For Y2BrNF2 (P-6m2), we look for the pressure that brings the lattice parameter c to 15.38 Å, allowing a tolerance of 0.02 Å. Each run is an LDA calculation in SIESTA. The settings open to us are limited to 0, 1.5, 3 and 4.5 GPa, so only these can be considered.

We begin at 4.5 GPa, which gives 15.04 Å. The result is too low. Physics helps with the next choice here: pressure usually shortens the lattice parameters. Following this, we move to 3 GPa, which gives 15.15 Å. Fitting a straight line to the last two points, we expect the target at roughly -0.1 GPa. The closest available choice, 0 GPa, yields 15.39 Å. That lies close enough to the target of 15.38 Å, and the search is complete after three runs.